Finding the pressure at which AlB3N4 (Imm2) attains a chosen minimum direct gap

This section concerns the pressure needed for the minimum direct gap of AlB3N4 (Imm2) to reach 3.330 eV, within a tolerance of 0.008 eV. I ran r2SCAN calculations in VASP at successive settings. The structures used here had been relaxed with r2SCAN+D3(BJ) in advance. Calculations can be carried out only at the following settings: 0, 1, 2 and 4 GPa.

My first run used 0 GPa and gave a value of 3.366 eV. Starting from an extreme setting gave a value that was too high. With every remaining setting on one side, 2 GPa was tried next, and the result was 3.294 eV.

A straight line through the last two runs reaches the target at about 1.0 GPa. The nearest available setting is 1 GPa, which gave 3.331 eV. I consider the search complete at 1 GPa, where I obtain 3.331 eV. In all, it required three runs.